**Screening crystals of space group P6_3/mmc that contain carbon by longitudinal speed of sound**

Which of 13 crystals of space group P6_3/mmc that contain carbon has a longitudinal speed of sound of 7.873 km/s, within 0.100 km/s? To answer this, we calculated the longitudinal speed of sound of the candidates one at a time, with MACE-MPA-0 in MACE 0.3.16. We started from the known mean atomic mass of all candidates, given in the table below.

| candidate | mean atomic mass (u) |
|---|---|
| Ta2Al3C4 | 55 |
| Ti2Al3C4 | 25 |
| Zr4AlC3 | 53 |
| Hf4Al3C6 | 67 |
| Ta3RuC2 | 111 |
| AlW4C3 | 100 |
| Ti3AlC2 | 32 |
| Hf2AlC | 99 |
| Zr2RuC | 74 |
| Hf2RuC | 118 |
| Nb4Al3C6 | 40 |
| Ta4Al3C6 | 67 |
| W2GeC | 113 |

Among crystals of space group P6_3/mmc that contain carbon, a higher mean atomic mass has generally gone together with a lower longitudinal speed of sound in earlier results, so the search was steered accordingly. A first calculation, for Nb4Al3C6, yielded a longitudinal speed of sound of 8.549 km/s. The result was too high. We therefore chose a candidate with a higher mean atomic mass, Ta2Al3C4 with 55 u, and obtained 7.082 km/s. A linear estimate from the latest two points places the target at a mean atomic mass of about 47 u, and Zr4AlC3, whose mean atomic mass of 53 u is closest among those left, gave 7.820 km/s. That matches the target of 7.873 km/s, and the search was complete.